The share of Pd replaced by Co at which the net spin moment per atom of Pd (fcc) reaches 1.82 μB, within 0.05 μB, is sought. It is determined by calculations with rSCAN in VASP. No settings other than 25, 50, 75 and 100 % are available for runs.

Starting at 25 %, the calculation yields 0.83 μB.
The first run was made at an extreme of the available settings, and the value obtained was too low. Only the settings on one side therefore remain, and 50 % is taken next. It gives 1.18 μB.
On a straight line through the last two results the target lies near 96 %. This is approximated by 100 %, which gives 1.82 μB.
With this result inside the tolerance, the search is complete after three runs.